## The search for a given band gap among crystals of two elements

Which of 13 crystals of two elements has a band gap of 1.58 eV, within a tolerance of 0.20 eV? To answer this, the band gap of individual candidates is calculated in turn with HSE06@PBE in GPAW. The crystal structures used in these calculations had previously been relaxed with r2SCAN.

The table below gives the mean atomic mass of the candidates, known before the search begins.

```
candidate  structure  mean atomic mass (u)
ZnF2        fluorite                 34.46
BaCl2       fluorite                 69.41
Si3Sn           P2/m                 50.74
MgF2          rutile                 20.77
CaC2            C2/m                 21.37
Rb3Sb       P6_3/mmc                 94.54
SnS2           Fd-3m                 60.94
ZrO2            C2/m                 41.07
BiCl3      ReO3 type                 78.83
P2S5            Fdd2                 31.75
Ga2S3            R-3                 47.13
GeO2          P6_422                 34.88
CdP2          Pna2_1                 58.12
```

As earlier results for crystals of two elements show, those with a higher mean atomic mass mostly have a smaller band gap, and this relationship informs the order in which candidates are examined. Starting with BaCl2, the calculated band gap is 6.80 eV. This value is too high, so a crystal with a higher mean atomic mass is considered next: Rb3Sb, whose mean atomic mass is 94.54 u. It gives 0.63 eV. This value is too low, so a crystal with a lower mean atomic mass is considered next: BiCl3, whose mean atomic mass is 78.83 u. It gives 1.70 eV. This crystal is therefore the one that was sought, and the search ends after three runs.